At which share of S replaced by Se does the lattice parameter a of WS2 (R3m) come to 3.232 Å, within 0.007 Å? This is determined from r2SCAN+D3(BJ) calculations carried out in VASP 6.6.1. The available runs are restricted to 0, 16.7, 50, 83.3 and 100 %, and no intermediate settings can be computed.

A first calculation at 0 % gives 3.171 Å.
The search began at an extreme of the available settings. The value obtained there was too low, which leaves only settings on one side. Of these, 16.7 % is taken next and gives 3.191 Å.
A linear estimate from the last two runs gives about 51 %. Since 50 % is the nearest available setting, it is used next, yielding 3.232 Å.
The result is within the tolerance, so the search is complete after three runs.

The runs described above are listed below in the order in which they were performed.

```json
[
  {"share replaced (%)": 0, "a (Å)": 3.171},
  {"share replaced (%)": 16.7, "a (Å)": 3.191},
  {"share replaced (%)": 50, "a (Å)": 3.232}
]
```